This section searches for the biaxial strain in the (001) plane at which HfTi7Si7Ge (Pm) has a density of 5.22 g/cm³, within 0.02 g/cm³. The runs use r2SCAN in VASP 6.6.1. At present, the runs are limited to 0, +1.5, +3 and +4.5 %.

The search opens with a run at 0 %, which gives 5.34 g/cm³. The value so far is too high. Since stretching a crystal usually lowers its density, the next run uses +3 %, which gives 5.12 g/cm³. A straight line through the last two runs reaches the target at about +1.6 %. The nearest available setting is +1.5 %, which gives 5.23 g/cm³. This is within the tolerance, so the search ends here.